### Screening crystals that contain titanium for a target quasiparticle mass enhancement

This entry follows a search through 12 crystals that contain titanium for a quasiparticle mass enhancement of 1.354, within 0.040. Each candidate is calculated in turn with PBEsol+DMFT, using w2dynamics 1.1.5 on the bands of Quantum ESPRESSO 7.5. The structures used here come from an earlier relaxation with r2SCAN. The DMFT results are for the paramagnetic state at 600 K. From earlier calculations, the candidates have the following values of maximum instantaneous d-shell moment:

| candidate | max. instantaneous moment of a d shell (μB) |
|---|---|
| HfTi2WSi4 (Pmm2) | 1.653 |
| Ti5S4 (I4/m) | 1.623 |
| TiGa5Fe2 (I4/mmm) | 2.266 |
| Ti3Al (Cu3Au type) | 1.678 |
| TiPt (R-3m) | 1.618 |
| Ti3AlN (Pm-3m) | 1.607 |
| TiTe (NiAs type) | 1.768 |
| Ba3Ti2TaO9 (P-3m1) | 1.246 |
| Ti3VS8 (Immm) | 1.921 |
| Ba2TiRuO6 (P4/mmm) | 1.776 |
| Ti2AlW (P4_2/mmc) | 1.647 |
| Ti2In (P6_3/mmc) | 1.698 |

Since earlier results for crystals that contain titanium show a larger maximum instantaneous d-shell moment mostly going with a larger quasiparticle mass enhancement, the search follows that pattern when choosing candidates. The search begins with Ti5S4, at 1.245. Since that is too low, we pick HfTi2WSi4, whose maximum instantaneous d-shell moment is larger at 1.653 μB. Its result is 1.109. The rule of thumb fails for HfTi2WSi4, whose result is further from the target. So the maximum instantaneous d-shell moment alone isn't enough, and the search continues. Since that is too low, we pick Ti2In, whose maximum instantaneous d-shell moment is larger at 1.698 μB. Its result is 1.377. This is the crystal the search was after, found after three runs.